### Finding the right share of S replaced by Te for a target lattice parameter b of Zn4Be2Se3S3 (Cm)

Using PET-OMat-S in UPET 0.3.1, we search for the share of S replaced by Te that gives Zn4Be2Se3S3 (Cm) a lattice parameter b of 4.09 Å, within a tolerance of 0.01 Å. Only the settings 0, 33.3, 66.7 and 100 % can actually be computed here.

Starting at 33.3 %, we obtain 3.91 Å. Too low so far. A second run at 100 %, to learn the direction, gives 4.09 Å. This is within tolerance: 4.09 Å at 100 %, found in two runs.